The aim is to find, among 9 crystals of three elements, one with a minimum direct gap of 3.0 eV (tolerance 0.1 eV). Candidates are calculated one by one using PBEsol in VASP 6.6.1.

Previous calculations supply the formation energy of each candidate, shown in the table that follows.

```
candidate        formation energy (eV/atom)
Zn3CdO4 (Pm)                        −1.3487
CsAg3S2 (C2/m)                      −0.4177
ScInO3 (Pmn2_1)                     −2.4761
Li3ClO (Pm-3m)                      −1.8744
AlGaS3 (R-3c)                       −0.7538
Al4As3P (Pmm2)                      −0.4646
Si3Sn3N8 (C2)                       −0.4396
YTaO4 (I-4m2)                       −3.2852
Mg6AsP3 (R-3m)                      −0.4633
```

The choice was guided by earlier results for crystals of three elements: where the formation energy is higher, the minimum direct gap is mostly smaller.

The search begins with ScInO3, whose minimum direct gap comes out at 2.4 eV. As the result falls short of the target, the next candidate has a lower formation energy. YTaO4 (−3.2852 eV/atom) yields 3.0 eV. This crystal meets the target within the tolerance, and the search finished after two runs.